# Choosing the pressure that gives CrI3 (BiI3 type) a target width of the top valence band

The task: find the pressure at which CrI3 (BiI3 type) has a width of the top valence band of 0.79 eV, give or take 0.01 eV. Each trial is a PBE+D3(BJ) calculation run in the unnamed code. Keep in mind that results can be obtained for 0, 0.3, 0.7, 1.5 and 3 GPa only, so those are the settings we can check.

As a starting point we take 0 GPa, which gives 0.73 eV.

We began at one end of the range and got a value below the target. The search can only continue in one direction now. Trying 0.7 GPa gives 0.78 eV.

We are within the tolerance now, and the search stops.